# Finding the pressure that gives BeSe (NiAs type) the wanted mean nearest-neighbour distance

Using tblite with GFN1-xTB, I searched for the pressure at which the mean nearest-neighbour distance of BeSe (NiAs type) comes to 2.4385 Å, within 0.0030 Å. Calculations were possible at 0, 2, 4, 6 and 8 GPa, and at no other settings.

The first calculation, at 0 GPa, gives 2.4742 Å.

Pressure usually brings the atoms closer together. Given that the value is too high, 2 GPa is the sensible next setting, and it gives 2.4583 Å.

The last two runs, joined by a straight line, hit the target at roughly 4.5 GPa. 4 GPa is the nearest setting I can use, and it gives 2.4435 Å.

That moved toward the target but fell short. The next run, at 8 GPa, gives 2.4168 Å.

Target is somewhere between 4 GPa and 8 GPa. Next run at 6 GPa: 2.4298 Å.

This search ends without a match. The target, 2.4385 Å, falls between the results for the neighbouring settings 4 GPa and 6 GPa, and neither is close enough. 4 GPa comes nearest, with 2.4435 Å. A linear estimate puts the target at roughly 4.7 GPa.

All runs described above are collected in the table below, in run order.

```
pressure (GPa)  mean nearest-neighbour distance (Å)
0                                            2.4742
2                                            2.4583
4                                            2.4435
8                                            2.4168
6                                            2.4298
```